Tuning the mean nearest-neighbour distance of ZrHf4CN4 (R3m) by biaxial strain in the (0001) plane

At which biaxial strain in the (0001) plane does ZrHf4CN4 (R3m) reach a mean nearest-neighbour distance of 2.251 Å, within 0.002 Å? We answer this with PET-MAD-S 1.6 calculations in UPET. Only the settings -2, -1, 0, +1 and +2 % are available for runs.

The first run, at 0 %, gives 2.269 Å. So far the result is too high. Given that stretching a crystal usually moves its atoms apart, −1 % is the natural next step, and it gives 2.260 Å.

A straight line through the last two runs reaches the target at about −2.0 %. The nearest available setting is −2 %, which gives 2.252 Å. This lies within the tolerance of the target, so the search ends after three runs.

The following table gives each run in turn, from first to last.

```
strain (%)  mean nearest-neighbour distance (Å)
0                                         2.269
−1                                        2.260
−2                                        2.252
```